Screening of crystals of four elements by band gap

The question addressed was which of 11 crystals of four elements would have a band gap of 0.7 eV with a tolerance of 0.1 eV. Calculations with PBE in GPAW with local orbitals were performed on one candidate at a time. Before these calculations, the structures were relaxed with PBEsol. The mean atomic mass of each candidate was already known and is listed in the following table.

\begin{tabular}{lr}
\hline
candidate & mean atomic mass (u) \\
\hline
MgZnHgTe3 (Imm2) & 112.18 \\
LiMnBe3Au3 (R3) & 84.98 \\
Ge2Sb2Te3Se2 (Cm) & 103.28 \\
CaMgC2O6 (R-3) & 18.44 \\
AlGaIn2O6 (R3) & 42.23 \\
Fe2SbAsS2 (P2\_1) & 62.08 \\
AlGaAsN (Pmm2) & 46.41 \\
Zr2SiSnO8 (Pmmm) & 38.10 \\
ScInSnSe4 (I-4m2) & 84.91 \\
TiTaNb2Co4 (Amm2) & 81.30 \\
TaCu3As2I2 (Cmm2) & 96.90 \\
\hline
\end{tabular}

The choice of candidates was guided by earlier results for crystals of four elements, in which the band gap was mostly smaller where the mean atomic mass was higher.

1. The first calculation, for CaMgC2O6, yielded 5.1 eV.
2. To lower the result, a candidate with a higher mean atomic mass was selected, namely Ge2Sb2Te3Se2 (103.28 u). It gave 0.0 eV.
3. A linear estimate based on the last two results gave a mean atomic mass of about 91.64 u. The candidate TaCu3As2I2, with 96.90 u, was closest and resulted in 0.4 eV.
4. A straight line through the last two results put the target at a mean atomic mass of about 92.12 u. Of the candidates left, LiMnBe3Au3 came nearest, at 84.98 u, and it gave 0.0 eV.
5. The outcome for LiMnBe3Au3 did not follow the rule of thumb, showing that the mean atomic mass was only a partial guide, and the search continued. Being too low, the result led to the choice of Fe2SbAsS2, a crystal with a lower mean atomic mass of 62.08 u, which yielded 0.7 eV.

This crystal satisfied the requirement of 0.7 eV, and the search closed after five runs.